Among 11 crystals of space group P2/m, we look for a crystal whose density of states near the Fermi level equals 1.17 states/eV per atom within 0.03 states/eV per atom. Each candidate is calculated in turn with WC in SIESTA 5.4.2. The calculations start from structures relaxed with PBEsol. Each candidate's mean atomic mass, known in advance, appears in the table below.

```
candidate	mean atomic mass (u)
ZrTiCr2N4	37
Fe5CoNi4	57
HfTiCr2N4	48
TiCr2MoN4	38
MnFeB8	20
Nb2AsNO	58
MnWB8	33
Co2AgPd	83
MnMoB8	24
CoCu	61
MnCrB8	19
```

Among crystals of space group P2/m, a higher mean atomic mass mostly goes with a higher density of states near the Fermi level in earlier results. We use this trend to choose the next candidate.

A first calculation for MnWB8 gives 0.15 states/eV per atom. To bring the value up, we select CoCu, whose mean atomic mass of 61 u is higher, and obtain 0.86 states/eV per atom. Being below the target, this points to a crystal with a higher mean atomic mass, and Co2AgPd, at 83 u, yields 1.17 states/eV per atom. This crystal therefore matches the target of 1.17 states/eV per atom, and the search stops after three runs.